We look for the pressure that brings the volume per atom of ZrHfMo4 (F-43m) to 17.4 Å³, to within 0.1 Å³, with PBE calculations run in GPAW. Calculations are limited to the settings 0, 5, 10 and 15 GPa.

A first calculation at 0 GPa yields 18.2 Å³. So far the result is too high, and pressure lowers the volume per atom. The search therefore moves to 5 GPa and obtains 17.8 Å³. A straight line through the last two runs reaches the target near 10.0 GPa. The nearest available setting is 10 GPa, which gives 17.4 Å³. The result is close enough to 17.4 Å³, and the search ends here.